We sought the pressure at which the density of MoSi2 (I4/mmm) reaches 6.524 g/cm³, within 0.020 g/cm³, using SevenNet-l3i5 calculations in SevenNet 0.13.0. Runs are available at 0, 3, 6, 9 and 12 GPa and at no other settings.

Starting at 0 GPa, we obtain 6.187 g/cm³. The value obtained so far is too low. Since pressure raises the density, the next run was made at 6 GPa, which gives 6.363 g/cm³. A linear estimate based on the last two points places the target near 11.5 GPa. We therefore ran at 12 GPa, the closest setting available, and obtained 6.528 g/cm³. With the target of 6.524 g/cm³ now matched within the tolerance, the search ends after three runs.